### Screening crystals that contain indium for a wanted Young's modulus

The question for this entry: which of 13 crystals that contain indium has a Young's modulus of 312.6 GPa, within 6.0 GPa? We calculate the Young's modulus with PBEsol in the unnamed plane-wave code, one candidate at a time.

For each candidate, the volume per atom is known from earlier calculations and is given in the following table.

```
candidate     structure  volume per atom (Å³)
Sc2Zn2GaInO8         Cm                 12.05
Na2GaInS4           I-4                 24.33
In4AsP3            P3m1                 26.04
InCu4Au           F-43m                 13.81
In2Ni3Sn          P-6m2                 16.76
Al5InSbAs4P          Cm                 24.12
In2O3               R-3                 13.49
Al2InN3          Cmc2_1                 11.98
Al2Ga2InAs5        Imm2                 23.77
InNiCu             I4mm                 13.84
AlInAs2             R3m                 25.38
Sc2AlInN4          R-3m                 10.80
In2CuAsS2         I-4m2                 23.10
```

For crystals that contain indium, earlier results show a Young's modulus that is mostly lower where the volume per atom is larger. We let this guide which candidate to try.

For Al2InN3, the first candidate, the Young's modulus is 224.9 GPa.

To bring the value up we choose a smaller volume per atom: Sc2AlInN4 has 10.80 Å³ and gives 311.7 GPa.

This is within the tolerance, so the search ends with this crystal after two runs.